Our goal is a crystal with a maximum zone-centre phonon frequency without LO shift of 324.69 cm⁻¹, allowing 9.00 cm⁻¹ either way. There are 12 crystals that contain indium to choose from, and each calculation, done with GFN1-xTB in tblite, covers one of them. From earlier calculations we already know the volume per atom of every candidate:

```
candidate,structure,volume per atom (Å³)
InB5As3N3,Cm,11.753
Al2InAsP4,P3m1,22.371
In5As4P,I-4,27.753
In8AsP7,R3,23.800
AlIn3As3N,P3m1,22.731
Ga5InSbN5,P3m1,15.002
Al3In2AsP4,R3m,23.356
In6SbP5,P3m1,27.687
AlGa2InAs4,P-4m2,23.853
In4SbP3,P3m1,28.269
AlGa3InP5,R3m,22.795
In6P5N,C222,24.931
```

To choose the next candidate, we use a trend from earlier results for crystals that contain indium: where the volume per atom is larger, the maximum zone-centre phonon frequency without LO shift is mostly lower.

We start with AlGa3InP5, which gives 395.85 cm⁻¹. That's above the target. Next is AlGa2InAs4, whose volume per atom is larger at 23.853 Å³, and it gives 329.48 cm⁻¹. So this crystal is the one we were looking for.